To identify which of 11 oxygen vacancies had a defect formation energy of 6.834 eV within 0.090 eV, the candidates were calculated individually with LDA in Quantum ESPRESSO.

The following table records the maximum shift of a host atom of the candidates, taken from calculations made earlier.

| candidate | crystal structure | defect | max. shift of a host atom (Å) |
|---|---|---|---|
| Sr2TiMnO6 | I4/m | O vacancy (site 1 of 2), cell of 39 atoms | 0.2 |
| BaTiO3 | cubic perovskite | O vacancy, cell of 39 atoms | 0.1 |
| AlGaIn2O6 | P-6m2 | O vacancy (next to 3 Al), cell of 29 atoms | 0.0 |
| Zr2SiGeO8 | I-4 | O vacancy (next to 1 Si), cell of 23 atoms | 0.2 |
| ZrO2 | P4_2/nmc | O vacancy, cell of 23 atoms | 0.1 |
| Mg3Zn5O8 | Amm2 | O vacancy (site 5 of 5), cell of 31 atoms | 0.3 |
| ScZnInO4 | R3m | O vacancy (next to 3 In and 1 Zn), cell of 27 atoms | 0.3 |
| Si3GeO8 | C2 | O vacancy (site 2 of 4), cell of 23 atoms | 0.4 |
| ScNbPb2O6 | Amm2 | O vacancy (next to 1 Nb), cell of 29 atoms | 0.7 |
| HfO2 | P4_2/nmc | O vacancy, cell of 23 atoms | 0.1 |
| InGaZnO4 | R3m | O vacancy (next to 1 Ga and 3 In), cell of 27 atoms | 0.1 |

For oxygen vacancies, previous results indicated that the maximum shift of a host atom and the defect formation energy mostly moved in opposite directions, those with a larger maximum shift of a host atom having a lower defect formation energy. This informed the selection.

1. Starting with the O vacancy in Si3GeO8, the calculation gave 4.420 eV.
2. To raise the result, a candidate with a smaller maximum shift of a host atom was selected, namely the O vacancy in AlGaIn2O6 (0.0 Å). It gave 6.760 eV.

This crystal satisfied the requirement of 6.834 eV, and the search closed after two runs.